Among 12 crystals of space group P-6 that contain nitrogen, we look for one whose Young's modulus is 267.7 GPa, allowing 10.0 GPa. Each candidate's Young's modulus is calculated in turn using PET-OMat-S in UPET 0.3.1.

For reference, the table lists the formation energy of each candidate, taken from earlier calculations.

```
candidate    formation energy (eV/atom)
Ba3Sr3V2N6                       −0.886
Zr3Si3N8                         −1.139
Ta2NbN3                          −1.145
NbMoN2                           −0.697
HfCrN2                           −0.922
Ta3NbV2N6                        −1.054
HfNbN2                           −1.356
V3In3N8                          −0.229
ZrTa2Nb2WN6                      −1.061
ZrHf2W3N6                        −1.081
Ti3CrMo2N6                       −0.901
TaAlN2                           −0.798
```

For crystals of space group P-6 that contain nitrogen, earlier results indicate that the formation energy and the Young's modulus mostly move in opposite directions, with a higher formation energy going with a lower Young's modulus. We let this guide the search.

Beginning with TaAlN2, we find a Young's modulus of 109.3 GPa. That is too low, so the next candidate should have a lower formation energy: ZrHf2W3N6, with −1.081 eV/atom, which gives 371.9 GPa. The linear estimate from the last two results is a formation energy of roughly −0.969 eV/atom. Among those left, HfCrN2, at −0.922 eV/atom, is nearest, and its calculation gives 272.5 GPa. This crystal satisfies the target of 267.7 GPa, which ends the search.